The ionisation energy of BeSnP2 (I-42d) is to be brought to 5.162 eV, within 0.007 eV, by adjusting the thickness of a film with (110) faces. All runs use BLYP in VASP 6.6.1. The crystal structures had been relaxed beforehand with PBEsol. The runs were restricted to 3.8, 5.7, 7.6 and 9.5 Å, and no other settings can be evaluated.

At 7.6 Å, the initial calculation yields 5.037 eV. Being too low, the result calls for a second run to establish the direction. At 5.7 Å, the value is 5.062 eV. The change was in the right direction but insufficient. Continuing to 3.8 Å yields 5.165 eV. The target is thereby reached within the tolerance, which ends the search after a total of three runs.